## Locating the strain along [110] under uniaxial stress at which ZnS (zinc blende) attains a required volume per atom

This section describes a search for the strain along [110] under uniaxial stress at which the calculated volume per atom of ZnS (zinc blende) equals 19.082 Å³ within 0.010 Å³. All runs used PBEsol as implemented in Quantum ESPRESSO 7.5. Runs are available at -1, 0, +1 and +2 % and at no other settings.

Starting at 0 %, we obtain 19.150 Å³. Because stretching a crystal usually gives it more volume, a result that is too high points towards −1 %. The calculation at that setting gives 19.085 Å³. This lies within the tolerance, and the search ends here.